Screening crystals that contain niobium by density

Which of 12 crystals that contain niobium has a density of 8.5 g/cm³, within 0.3 g/cm³? We calculate the density for one candidate at a time, using SevenNet-l3i5 in SevenNet 0.13.0.

Each candidate comes with a known mean atomic mass, as listed here.

| candidate | mean atomic mass (u) |
|---|---|
| SrLi2TaNbO7 (Cmmm) | 40.61 |
| NbMo3N4 (Pm-3m) | 54.60 |
| HfNbN2 (P-6m2) | 74.85 |
| Ta3NbIr4 (I4/mmm) | 175.58 |
| NbAlO4 (P-4m2) | 30.65 |
| Nb4BPTe2 (P-3m1) | 83.58 |
| TaNbN2 (Ama2) | 75.47 |
| ZrHfNbAlO8 (I-4) | 43.13 |
| K2TaNbO6 (C2) | 44.80 |
| Nb6InSn (P-4m2) | 98.87 |
| HfNbMo2 (P2/m) | 115.82 |
| HfNbMo2N4 (P3m1) | 64.92 |

We can make use of earlier results for crystals that contain niobium. In those, the mean atomic mass and the density mostly rise together, so a higher mean atomic mass points to a higher density.

Our first calculation is for Ta3NbIr4. The density is 18.0 g/cm³. We are above the target, so the next crystal should have a lower mean atomic mass. HfNbN2 fits, with 74.85 u, and gives 10.9 g/cm³. The last two results define a straight line. It reaches the target at a mean atomic mass of roughly 40.80 u, so we take SrLi2TaNbO7, with 40.61 u. The result is 5.5 g/cm³. Drawing a straight line through the last two results, we expect the target near a mean atomic mass of 59.63 u. The closest remaining candidate is NbMo3N4 at 54.60 u, and it gives 8.7 g/cm³. That value is near enough to the target, and we stop here with this crystal.